We look for the biaxial strain in the (0001) plane at which GaN (wurtzite) has a band gap of 1.78 eV, within 0.01 eV, and run WC calculations in Elk to find it. We take the structures from an earlier relaxation with PBEsol. We pick the answer from -0.5, 0, +0.5 and +1 %, because those are the only settings we can run.

The first run, at 0 %, gives 1.87 eV. Since the value is too high and one point gives no direction, we add a run at -0.5 %, which yields 1.89 eV. The last step moves the result in the wrong direction. We turn back to +0.5 % and get 1.85 eV. We keep going the same way and try +1 %, which gives 1.78 eV. This meets the target of 1.78 eV within the tolerance, which ends the search after four runs.